### Biaxial strain in the (001) plane required for a target volume per atom in SnSb (Pmna)

The aim is the biaxial strain in the (001) plane at which SnSb (Pmna) has a volume per atom of 27.4 Å³, within 0.1 Å³. Runs with PBEsol in VASP 6.6.1 are used to find it. Runs are available only at -3, -2, -1 and 0 %.

The run at 0 % comes first and gives 27.6 Å³. It is known that stretching a crystal usually gives it more volume. The value so far being too high, −1 % was chosen next and gave 27.4 Å³. This meets the target of 27.4 Å³ within the tolerance, and the search stops after two runs.